**Finding the biaxial strain in the (010) plane that gives Hf2SiSnO8 (Cmm2) the wanted mean nearest-neighbour distance**

We want to find the biaxial strain in the (010) plane at which Hf2SiSnO8 (Cmm2) has a mean nearest-neighbour distance of 1.938 Å, within 0.001 Å. The runs are done with PBE in VASP. Keep in mind that calculations are available only at -1.5, -0.75, 0, +0.75 and +1.5 %, so the answer has to be one of these settings.

We start at 0 % and obtain 1.931 Å. So far the result is too low. Recall that stretching a crystal usually moves its atoms apart. Following that, we try +0.75 % next and obtain 1.936 Å.

Not far enough yet. A run further along, at +1.5 %, yields 1.941 Å. We have run out of settings. The results for +0.75 % and +1.5 %, two neighbours in the list, bracket the target of 1.938 Å, but each misses it by more than the tolerance allows. The nearer one is +0.75 % with 1.936 Å. Linear interpolation between the two suggests a value of about +1.05 % would hit the target.

For reference, here are all the runs in the order they were carried out.

| strain (%) | mean nearest-neighbour distance (Å) |
|---|---|
| 0 | 1.931 |
| 0.75 | 1.936 |
| 1.5 | 1.941 |